## Finding the pressure at which GeSn3O8 (I-42m) reaches a target minimum direct gap

The question is at what pressure the minimum direct gap of GeSn3O8 (I-42m) equals 1.784 eV, give or take 0.040 eV. Each run is a PBEsol calculation in the unnamed code. Calculations can be done at 0, 5, 10 and 15 GPa and at no other setting.

The search begins at 10 GPa, with a result of 1.537 eV. That is too low. One run alone does not tell which way to go, so the next is at 15 GPa. It gives 1.760 eV. Good enough. The search is finished.